To find which of 9 crystals that contain silver has a Young's modulus of 38.1 GPa within 7.0 GPa, I calculated the candidates one by one with PBEsol in SIESTA.

Earlier calculations provide the formation energy for each candidate, as listed in the following table.

| candidate | structure | formation energy (eV/atom) |
|---|---|---|
| CaCdAg4I2N2 | I4/mmm | −0.1439 |
| NaAg3I4 | P-43m | −0.6202 |
| LiAgO | P4/mmm | −0.9578 |
| NaAgF3 | cubic perovskite | −1.7286 |
| AgRu3 | P4/mmm | 0.3739 |
| Li3Ag | Fm-3m | −0.1225 |
| AgPt3 | Cu3Au type | 0.0260 |
| Mg2CdAg | Heusler | −0.1905 |
| AlCuAg | Imm2 | −0.1255 |

I picked the next candidate using a trend seen in earlier results for crystals that contain silver, where those with a higher formation energy mostly also have a higher Young's modulus.

The first candidate is LiAgO, whose Young's modulus comes out as 98.8 GPa. Because this is too high, I picked NaAgF3 next, with a lower formation energy (−1.7286 eV/atom). The calculation yields 41.8 GPa. The search therefore ends here, with this crystal as the one sought.